# Finding the biaxial strain in the (001) plane that gives KNi2Se2 (I4/mmm) the maximum zone-centre phonon frequency without LO shift we want

We now use the unnamed code and PBEsol to find out at what biaxial strain in the (001) plane the maximum zone-centre phonon frequency without LO shift of KNi2Se2 (I4/mmm) comes to 237 cm⁻¹, allowing a tolerance of 1 cm⁻¹. You cannot pick any setting you like, though. A run can be carried out at -2, -1, 0, +1 and +2 % only.

At 0 %, the first run comes out at 234 cm⁻¹.
We are below the target, and we cannot tell from one result which way to go. A run at -1 % gives 237 cm⁻¹.
This is near enough to 237 cm⁻¹, so we stop after two runs.